Using SevenNet-l3i5+D3(BJ) in SevenNet, we go through 12 crystals of three elements one by one, looking for a maximum zone-centre phonon frequency without LO shift of 127.45 cm⁻¹ within 20.00 cm⁻¹. The table below lists the mean nearest-neighbour distance for each candidate, taken from earlier calculations.

```
candidate  structure  mean nearest-neighbour distance (Å)
ZnSnO2          Pmm2                                2.073
LuScO3          P3m1                                2.153
MgSiO3            Cm                                1.743
Mg2Ga2O5      P2_1/m                                1.876
Nb2Mo2O11       R-3m                                1.831
ZnB2I8         P-3m1                                2.296
Ga6SeS5           Cm                                2.352
ZnSn5O6           Pm                                2.154
Al2AsP           R3m                                2.380
CsRbCl2       P4/mmm                                3.503
ZrHfS4         P-3m1                                2.551
Na3ZrF8         Cmcm                                2.079
```

Past results for crystals of three elements point the way: a larger mean nearest-neighbour distance has mostly come with a lower maximum zone-centre phonon frequency without LO shift, and the choice follows from that. To start, we calculate ZnSnO2 and get 584.74 cm⁻¹. The value lies above the target, and ZrHfS4, whose mean nearest-neighbour distance of 2.551 Å is larger, is tried next. The result is 369.08 cm⁻¹. Being too high, this points towards a larger mean nearest-neighbour distance. The candidate CsRbCl2, with a mean nearest-neighbour distance of 3.503 Å, gives 131.08 cm⁻¹. So this is the one, and no further candidates need checking.